### Searching crystals that contain zinc for a chosen minimum direct gap

There are 10 crystals that contain zinc to choose from, and the one wanted has a minimum direct gap of 2.264 eV, to within 0.090 eV. Its minimum direct gap is found by calculations with PBE in ABINIT, done for one candidate after another. The crystal structures used here had been relaxed beforehand with a different method, PBEsol.

The following table gives the mean atomic mass of all candidates, which is known beforehand.

| candidate | mean atomic mass (u) |
|---|---|
| CdZnS2 (P-6m2) | 60 |
| MgZnO2 (Cm) | 30 |
| ZnCdTe2 (P3m1) | 108 |
| CaZnO2 (R-3m) | 34 |
| Zn3CdS4 (P3m1) | 55 |
| CaZnO2 (P3m1) | 34 |
| ZnSiO3 (Pnma) | 28 |
| MgZnCd2S4 (P3m1) | 55 |
| ZnS (R3m) | 49 |
| ZnCd5Se4S2 (P3m1) | 84 |

Earlier results for crystals that contain zinc show that those with a higher mean atomic mass mostly have a lower value of the minimum direct gap. This was used to guide the choice of candidates.

ZnSiO3 is calculated first, with a result of 3.893 eV.

Since the result is above the target, a crystal with a higher mean atomic mass is chosen next. This is CdZnS2, whose mean atomic mass is 60 u, and it gives 0.913 eV.

A straight line through the two latest results points to a mean atomic mass near 45 u. The remaining candidate closest to this is ZnS (49 u). The calculation yields 2.253 eV.

This result is close enough to the target of 2.264 eV, so the search ends with this crystal after three runs.